This search looks for the strain along [001] under uniaxial stress that gives Zn4SeS3 (Pm) a band gap of 1.73 eV. The tolerance is 0.01 eV. Each run uses PBEsol in VASP. The search is limited to -0.75, 0, +0.75 and +1.5 %. Runs cannot be made at any other setting.

A first calculation at 0 % gives 1.76 eV. That is too high. The direction is not yet known. A second run goes at +0.75 %. It gives 1.73 eV. This is within the tolerance. The search ends.